Among 14 crystals that contain gold, we look for a phonon-limited resistivity at 300 K of 6.6 μΩ cm within 0.5 μΩ cm. Candidates are run one after another with PBEsol in the unnamed code.

The table below lists the Drude plasma energy for each candidate, as known from earlier calculations.

<table>
<tr><th>candidate</th><th>structure</th><th>Drude plasma energy (eV)</th></tr>
<tr><td>AuPdSn2</td><td>P-3m1</td><td>6.895</td></tr>
<tr><td>AgAu5</td><td>R32</td><td>8.051</td></tr>
<tr><td>Ag3Au</td><td>Cu3Au type</td><td>8.649</td></tr>
<tr><td>In4CuAu</td><td>P4/mmm</td><td>7.396</td></tr>
<tr><td>In3Ni2Au</td><td>Cmmm</td><td>5.135</td></tr>
<tr><td>ScAu2</td><td>I4/mmm</td><td>4.574</td></tr>
<tr><td>AgAu</td><td>P4/mmm</td><td>8.366</td></tr>
<tr><td>Ag2Au</td><td>Cmcm</td><td>7.975</td></tr>
<tr><td>Cu4AuSn</td><td>F-43m</td><td>7.136</td></tr>
<tr><td>In3Au2</td><td>P-3m1</td><td>7.387</td></tr>
<tr><td>CuAu3</td><td>Pmm2</td><td>8.171</td></tr>
<tr><td>Au3Pd</td><td>Cu3Au type</td><td>7.268</td></tr>
<tr><td>InAu2Sb</td><td>P-6m2</td><td>6.416</td></tr>
<tr><td>YAu2</td><td>I4/mmm</td><td>4.864</td></tr>
</table>

For crystals that contain gold, earlier results mostly pair a higher Drude plasma energy with a lower phonon-limited resistivity at 300 K. Candidates are picked with this in mind.

The first candidate is In3Au2, with a phonon-limited resistivity at 300 K of 16.2 μΩ cm.

With the result too high, we turn to Ag3Au, which has a higher Drude plasma energy (8.649 eV). Result: 2.1 μΩ cm.

A straight line through the last two results puts the target at a Drude plasma energy of about 8.246 eV. Of the candidates left, CuAu3 comes nearest with 8.171 eV, and it gives 4.1 μΩ cm.

The linear estimate from the last two results is a Drude plasma energy of about 7.573 eV. In4CuAu, with 7.396 eV, is nearest among those left and gives 6.7 μΩ cm.

Here the search ends, since this is the crystal that was looked for.